Among 13 crystals of space group Fm-3m, one with a density of 16.366 g/cm³ to within 0.500 g/cm³ is sought. Candidates are calculated one after another, using RPBE in VASP 6.6.1.

Known values of the mean atomic mass are available for all candidates and are given in the following table.

```
candidate,mean atomic mass (u)
Cu6PtAs,81
BaSrZr2O6,50
TaW3,183
AlW3,145
BaSrHf2O6,68
SrMgTi2O6,30
Cu6PdPt,85
W3Mo,162
BaSrTi2O6,42
Cs2TaNbS6,73
CuW3,154
NiCu6Pt,79
Sr2CuWSe6,90
```

For crystals of space group Fm-3m, earlier results indicate that the density is mostly higher where the mean atomic mass is higher. This trend is used to select the next candidate.

The first calculation, for BaSrHf2O6, gives 7.598 g/cm³. As the result lies below the target, CuW3 is chosen next for its higher mean atomic mass of 154 u. It yields 16.607 g/cm³. The result agrees with the target of 16.366 g/cm³ within the tolerance, and this crystal is therefore the one that was sought.